**Films with (001) faces: selection by ionisation energy**

Task: find which of 10 films with (001) faces has an ionisation energy of 5.103 eV, within 0.080 eV. The ionisation energy is calculated for one candidate at a time with PBE in CP2K. All structures were first relaxed with PBEsol and then used as input.

For each candidate, the band gap from earlier calculations is as follows.

| candidate | crystal structure | film | band gap (eV) |
|---|---|---|---|
| ZnO(001) | rock salt | 4.3 Å | 0.85 |
| Si(001) | diamond | 12.2 Å, H-capped | 1.22 |
| LiAlO2(001) | P4_12_12 | 9.4 Å | 3.83 |
| NbAlO4(001) | C2/m | 18.5 Å | 3.25 |
| RbCl(001) | rock salt | 16.4 Å | 4.82 |
| MgTa2O6(001) | P4_2/mnm | 13.8 Å | 2.74 |
| MoPbO4(001) | I4_1/a | 9.0 Å | 2.44 |
| Zn2Sn2SO5(001) | – | 12 Å, S at the surface | 0.36 |
| Co2GeSeS2(001) | P2_1 | 11.1 Å | 0.17 |
| TiWO4(001) | P2_1/c | 9.8 Å | 0.16 |

Among films with (001) faces, a larger band gap has mostly gone with a higher ionisation energy in earlier results, and the search uses this to choose the next candidate. The search begins with TiWO4(001), for which the result is 4.763 eV. Below target. The next candidate, ZnO(001), has a larger band gap of 0.85 eV and returns 5.194 eV. A straight line through the last two results puts the target at a band gap of about 0.70 eV. Of the remaining candidates, Zn2Sn2SO5(001) (0.36 eV) is nearest. It gives 6.179 eV. The result for Zn2Sn2SO5(001) moved away from the target, against the rule of thumb. Band gap is therefore not the only factor. The search continues. Since the result is above target, Co2GeSeS2(001) is chosen for its smaller band gap of 0.17 eV. It gives 5.078 eV. This is the crystal that was looked for, and the search ends.